Among 9 crystals that contain sulfur, one is sought whose density equals 4.855 g/cm³ to within 0.200 g/cm³. Candidates are calculated in turn with PBEsol, using VASP. The mean atomic mass is already known for each candidate and is listed below:

| candidate | structure | mean atomic mass (u) |
|---|---|---|
| Ge2Sb2Te3S2 | Cm | 92.86 |
| TlNi2S2 | I4/mmm | 77.18 |
| BeS2 | Cccm | 24.38 |
| Zn2Cd2TeS3 | Pmmm | 72.42 |
| IrSbS | Pca2_1 | 115.35 |
| VCuSeS | Pmm2 | 56.38 |
| Hg5Se2S3 | R-3m | 125.71 |
| Pt3Se4S2 | C2/m | 107.25 |
| CuAg2PS4 | I-4 | 54.81 |

The selection is guided by a trend found earlier for crystals that contain sulfur: those with a higher mean atomic mass tend to have a higher density.

The first calculation concerns BeS2, and the result is 1.963 g/cm³.

This is too low, so a crystal with a higher mean atomic mass is taken next: VCuSeS, whose mean atomic mass is 56.38 u. It gives 4.816 g/cm³.

Since this result is within the tolerance, the crystal in question is the one looked for.